Mean nearest-neighbour distance of Pb2TeS (P4/nmm) as a function of pressure

Target: a mean nearest-neighbour distance of 2.927 Å for Pb2TeS (P4/nmm), within 0.003 Å. Setting: pressure. Method: r2SCAN in GPAW. For this, the options are 0, 1.5, 3 and 4.5 GPa, with nothing outside that list.

The first run, at 0 GPa, gives 2.994 Å. 3 GPa comes next, because the value is too high and pressure usually brings the atoms closer together. This run gives 2.947 Å.

The last two runs, joined by a straight line, suggest about 4.3 GPa. At 4.5 GPa, the nearest setting on offer, the result is 2.926 Å. That falls within tolerance, which finishes the search in three runs.